Calculations with PBE in VASP are used to find which of 10 crystals that contain zinc has a density of 5.36 g/cm³. Candidates are taken one by one, and a deviation of up to 0.10 g/cm³ is accepted.

The mean atomic mass of every candidate is known beforehand:

| candidate | mean atomic mass (u) |
|---|---|
| Zn8Ag7Au (Pm-3m) | 92 |
| ZnCu2O3 (Pmmn) | 40 |
| Zn3CdO4 (P-4m2) | 47 |
| ZnO (P4_2/mmc) | 41 |
| LiZnB2 (P-6m2) | 23 |
| Mg3Zn3N4 (P2/m) | 33 |
| Mg2Zn2TeS3 (P3m1) | 50 |
| ZnInCuSb2 (Pmmm) | 97 |
| Li4ZnCdCl8 (F-43m) | 35 |
| Zn3CdS4 (P3m1) | 55 |

Previous results for crystals that contain zinc suggest a link: a higher mean atomic mass mostly comes with a higher density. The choice of candidates follows this.

First comes ZnInCuSb2, with a density of 6.84 g/cm³. The value lies above the target, so the next candidate needs a lower mean atomic mass. Zn8Ag7Au, with 92 u, gives 9.48 g/cm³. The rule of thumb fails for Zn8Ag7Au, whose result moved away from the target. The mean atomic mass is only part of the picture. The search goes on. Since the value is too high, ZnO is chosen next for its lower mean atomic mass, 41 u. It gives 5.41 g/cm³. This crystal meets the target, which ends the search after three runs.